**Selecting from crystals of space group R3m for a required minimum optical phonon frequency**

The aim is to find which of 14 crystals of space group R3m has a minimum optical phonon frequency of 23.82 cm⁻¹ to within 5.00 cm⁻¹. Candidates are taken one at a time and calculated with PET-MAD-S 1.6 in UPET. The candidates and their volume per atom, as known from earlier calculations, are these:

\begin{tabular}{lr}
\hline
candidate & volume per atom (Å³) \\
\hline
AlIn6P7 & 24.934 \\
ZrMoCN & 11.330 \\
GaInP2 & 22.951 \\
GaIn4As3N2 & 21.715 \\
Al5As3P2 & 21.936 \\
NbAlC & 12.675 \\
GeSnPb2 & 35.438 \\
CdHgTeSe & 32.283 \\
TaSi7C8 & 10.806 \\
MgSiAsP & 22.585 \\
Al7As6P & 22.565 \\
ZnSiBi2 & 30.992 \\
NaAsTeSe & 26.030 \\
B5SbAsP3 & 13.293 \\
\hline
\end{tabular}

In crystals of space group R3m, as earlier results show, the minimum optical phonon frequency mostly decreases as the volume per atom becomes larger. This served as our guide in the search. The first candidate is ZrMoCN, and its minimum optical phonon frequency comes out as 141.47 cm⁻¹. Too high, so we move to a larger volume per atom. The candidate NaAsTeSe has 26.030 Å³ and gives 33.18 cm⁻¹. Since the value is too high, the next choice is ZnSiBi2, with a larger volume per atom of 30.992 Å³. Its result is 35.95 cm⁻¹. Against expectation, ZnSiBi2 took us further from the target. The volume per atom is clearly not the only factor, so we keep searching. To bring the value down, we take CdHgTeSe, which has a larger volume per atom (32.283 Å³). This gives 24.97 cm⁻¹. Since this crystal meets the target, we stop here.